We look for the biaxial strain in the (0001) plane that brings the mean nearest-neighbour distance of Zr2Hf3W3C4 (P3m1) to 2.358 Å (tolerance 0.001 Å), calculating with PBEsol in VASP 6.6.1. Calculations can be done at 0, +1.2, +2.4 and +3.6 % and at no other setting.

The first run, at 0 %, gives 2.338 Å.

So far the result is too low. We know that stretching a crystal usually moves its atoms apart. That points to +2.4 %, which gives 2.358 Å.

Close enough to the target of 2.358 Å. The search ends after two runs.